## Search among crystals of three elements for a target elastic constant C11

Candidates: 9 crystals of three elements. Wanted: an elastic constant C11 of 100.76 GPa, allowing 10.00 GPa. Each is calculated in turn with MACE-MPA-0 in MACE 0.3.16. From previous calculations, the mean nearest-neighbour distance of each candidate is as follows.

| candidate | mean nearest-neighbour distance (Å) |
|---|---|
| Ni2CuRu (R3m) | 2.5169 |
| Al2NiAg (R-3m) | 2.5645 |
| AlInO3 (R32) | 1.9874 |
| TiVSi2 (P4/mmm) | 2.4653 |
| HfTiS4 (P-4m2) | 2.4823 |
| Zr5Al2C3 (R-3m) | 2.4397 |
| CuAu3Sn4 (P-3m1) | 2.7663 |
| TiMoN (I-4m2) | 2.0921 |
| MgZrO3 (R-3) | 2.0631 |

For crystals of three elements, a larger mean nearest-neighbour distance has mostly gone with a lower elastic constant C11 in earlier results. This guides the choice here.

Began with Zr5Al2C3 and got 283.14 GPa. The value is too high, so the next pick has a larger mean nearest-neighbour distance. CuAu3Sn4, with 2.7663 Å, gives 89.68 GPa. The value is too low, so the next pick has a smaller mean nearest-neighbour distance. Al2NiAg, with 2.5645 Å, gives 144.14 GPa. No crystal found. From what has been calculated, and from the rule the search followed, a suitable crystal ought to have a mean nearest-neighbour distance somewhere between 2.5645 Å and 2.7663 Å. None of the candidates not yet tried sits in that interval. The nearest value obtained was that of CuAu3Sn4, 89.68 GPa.